Which of 11 crystals of space group Cm that contain selenium has a minimum direct gap of 0.27 eV, within 0.05 eV? We calculate the minimum direct gap one candidate at a time with PBE+D3(BJ) in GPAW 26.7.0. Earlier calculations already provide the mean nearest-neighbour distance for every candidate, listed here.

| candidate | mean nearest-neighbour distance (Å) |
|---|---|
| Mo2TeSeS2 | 2.475 |
| GaIn3Te2Se2 | 2.652 |
| BiSbSe3 | 2.719 |
| Ga4Te2SeS | 2.480 |
| W2MoSe2S4 | 2.429 |
| Zr2SeS3 | 2.541 |
| MoTeSe | 2.590 |
| Ga3InSe4 | 2.497 |
| Mo4SeS7 | 2.409 |
| Sn3Se5S | 2.678 |
| Ga6SeS5 | 2.369 |

In earlier results for crystals of space group Cm that contain selenium, the mean nearest-neighbour distance and the minimum direct gap mostly moved in opposite directions, with a larger mean nearest-neighbour distance matching a smaller minimum direct gap. This informs which candidate comes next.

We begin with Ga6SeS5, which gives 1.30 eV.

The result exceeds the target. We move to a larger mean nearest-neighbour distance and take GaIn3Te2Se2 (2.652 Å), which yields 0.22 eV.

That meets the target of 0.27 eV within the tolerance. The search ends here, after two runs.